Which of the crystals that contain germanium has the wanted band gap

Which of 11 crystals that contain germanium has a band gap of 0.38 eV, within 0.05 eV? We calculate the band gap one candidate at a time with PBE in the unnamed code.

We already have the mean nearest-neighbour distance of every candidate from earlier calculations. The table shows them.

| candidate | structure | mean nearest-neighbour distance (Å) |
|---|---|---|
| MgGeAs2 | Pna2_1 | 2.4985 |
| Sc2GeTe3Se | Imm2 | 2.7860 |
| Zr4Pd3PtGe4 | Pm | 2.6345 |
| TiGe | zinc blende | 2.5314 |
| Li4GeCS6 | Cm | 2.0968 |
| SiGe | Amm2 | 2.4138 |
| SiGeO4 | P6_3 | 1.6451 |
| SrGeSe3 | R32 | 2.7130 |
| GeSnO2 | Imma | 2.1306 |
| Pt4SiGe | P-6m2 | 2.5489 |
| Si3Ge4Sn | I2_12_12_1 | 2.4598 |

In crystals that contain germanium, a smaller band gap mostly goes with a larger mean nearest-neighbour distance, according to earlier results. This guides the search. The search begins with SiGeO4. The result is 4.18 eV. Above target. SrGeSe3 has a larger mean nearest-neighbour distance, 2.7130 Å, and gives 0.00 eV. Fitting a straight line to the last two results points to about 2.6159 Å in mean nearest-neighbour distance. Among those left, Zr4Pd3PtGe4 is nearest with 2.6345 Å. Its result is 0.00 eV. The value is below the target. We move to a smaller mean nearest-neighbour distance and try Pt4SiGe (2.5489 Å), which gives 0.00 eV. That falls short. A smaller mean nearest-neighbour distance should help, so we take Si3Ge4Sn with 2.4598 Å. It yields 0.41 eV. This crystal is the one we were looking for.